# Progress on finding the biaxial strain in the (0001) plane that gives Co3Ru (R-3m) the wanted volume per atom

The question for this part of the work was at what biaxial strain in the (0001) plane the volume per atom of Co3Ru (R-3m) comes to 10.997 Å³, within 0.030 Å³. We answered it with PBEsol calculations in VASP. The set of settings we were able to run comprises -3, -2, -1 and 0 % and nothing else.

A first run at 0 % yielded 11.235 Å³.

The value obtained so far was too high, and since stretching a crystal usually gives it more volume, the search moved to −1 %, which gave 11.072 Å³.

The value moved toward the target but did not reach it, so we pushed on to −2 % and obtained 10.911 Å³.

With the neighbouring settings −2 % and −1 % bracketing the target of 10.997 Å³ but neither result within the tolerance, the search concluded without success. Of the two, −1 % came nearest, at 11.072 Å³. Linear interpolation between them gives an estimate of about −1.5 %.